To find which of 11 crystals of three elements has a minimum direct gap of 1.9 eV within 0.1 eV, candidates are calculated singly with r2SCAN+rVV10 in VASP 6.6.1. Before these calculations, all structures had been relaxed with PBE. The candidates and their known mean atomic masses are:

| candidate | mean atomic mass (u) |
|---|---|
| Zr5SnN8 (F-43m) | 49.1 |
| Si2CO6 (C222) | 18.2 |
| MgCd3S4 (Amm2) | 61.2 |
| BaCO3 (R3m) | 39.5 |
| PbTiO3 (Amm2) | 60.6 |
| SrTiO3 (Imma) | 36.7 |
| Na4P3Br3 (Imm2) | 42.5 |
| Al4Ga3As7 (R3m) | 60.1 |
| Sc2GaN3 (P3m1) | 33.6 |
| ScNbO4 (P-4m2) | 33.6 |
| TaNbO5 (Cmcm) | 50.6 |

Earlier data on crystals of three elements show that the minimum direct gap is mostly smaller where the mean atomic mass is higher. This holds for crystals of three elements and directs the search.

The first candidate is ScNbO4, with a minimum direct gap of 2.5 eV. Since the value is above the target, BaCO3 is chosen for its higher mean atomic mass of 39.5 u. Its result is 5.0 eV. Contrary to the rule, BaCO3 leads away from the target. The mean atomic mass alone does not decide the outcome, and the search continues. Since the value is above the target, PbTiO3 is chosen for its higher mean atomic mass of 60.6 u. Its result is 2.9 eV. Too high, so the search moves to a higher mean atomic mass. MgCd3S4, with 61.2 u, gives 1.9 eV. This crystal satisfies the target, and no further candidates are needed.